## Finding the right pressure for a chosen density in Na2La2Ti3O10 (I4/mmm)

Calculations with PBEsol, run in VASP 6.6.1, are used here to find the pressure that brings the density of Na2La2Ti3O10 (I4/mmm) to 5.273 g/cm³ within 0.010 g/cm³. The calculations can only be run at a fixed set of settings: 0, 2, 4 and 8 GPa.

The search opens at 0 GPa, with a result of 4.990 g/cm³.

It is well established that pressure raises the density. Given that the current value is too low, 2 GPa is the natural next choice, and it yields 5.064 g/cm³.

A linear estimate puts the target at about 7.6 GPa. With 8 GPa as the closest available setting, the calculation returns 5.268 g/cm³.

With that, the target of 5.273 g/cm³ is met within the tolerance after three runs.